Calculations with PBE, carried out in the unnamed plane-wave code, were used to determine the biaxial strain in the (0001) plane at which the in-plane stress of CsBa2AsBr2 (P-6m2) equals −0.296 GPa within 0.070 GPa. The search is restricted to the computed settings, namely -1.5, -0.75, +0.75 and +1.5 %.

At +1.5 %, the initial calculation yields 0.641 GPa.
As more stretching needs more tensile stress, and the value obtained so far was too high, the search continued with +0.75 %. The result was 0.326 GPa.
A straight line through the last two runs reaches the target at about −0.73 %. The nearest available setting is −0.75 %, which gives −0.338 GPa.
The search therefore ends, having required three runs in total.